Using PBEsol+D3(BJ) in the unnamed plane-wave code, we calculate the density of 13 crystals that contain oxygen one at a time until one reaches 8.417 g/cm³, within 0.200 g/cm³.

We already know the mean atomic mass of every candidate, as the table shows.

\begin{tabular}{lr}
\hline
candidate & mean atomic mass (u) \\
\hline
SnO2 (R-3m) & 50.24 \\
CoO (R-3m) & 37.47 \\
CeO2 (fluorite) & 57.37 \\
TiO2 (P4\_2/mnm) & 26.62 \\
SiO2 (P3\_221) & 20.03 \\
LuIO (P4/nmm) & 105.96 \\
SiO2 (Ama2) & 20.03 \\
MnO (rock salt) & 35.47 \\
SiO2 (I4\_122) & 20.03 \\
Al2O3 (P-3m1) & 20.39 \\
BaTiO3 (R3m) & 46.64 \\
CdO (rock salt) & 64.20 \\
FeO (rock salt) & 35.92 \\
\hline
\end{tabular}

Among crystals that contain oxygen, a higher mean atomic mass mostly goes with a higher density, according to earlier results. This guides our next pick. The first candidate is SnO2. It gives 6.798 g/cm³. We need a higher value, so we choose CdO, with a higher mean atomic mass of 64.20 u. Its result is 8.448 g/cm³. The result lies within the tolerance of the target, which makes this the crystal we seek.